# Finding the strain along [010] under uniaxial stress that gives Ti2NbSi6 (C222) a chosen density

We want to find the strain along [010] under uniaxial stress at which Ti2NbSi6 (C222) has a density of 4.64 g/cm³, with a tolerance of 0.01 g/cm³. To do this, we run PBE calculations in VASP 6.6.1 at several settings. The available settings are -1.5, -0.75, 0, +0.75 and +1.5 %. Any answer therefore has to be one of these values.

Our first calculation is at 0 %. The result is 4.59 g/cm³. The result so far is too low. Since stretching a crystal usually lowers its density, the next setting should lie on the side that corrects this, so we ran -0.75 %, which gave 4.61 g/cm³. Assuming the result changes linearly through the last two runs, the target lies at about -1.87 %. Using the nearest possible setting, -1.5 %, we obtain 4.64 g/cm³. This result meets the target within the tolerance, so we stopped the search at this point.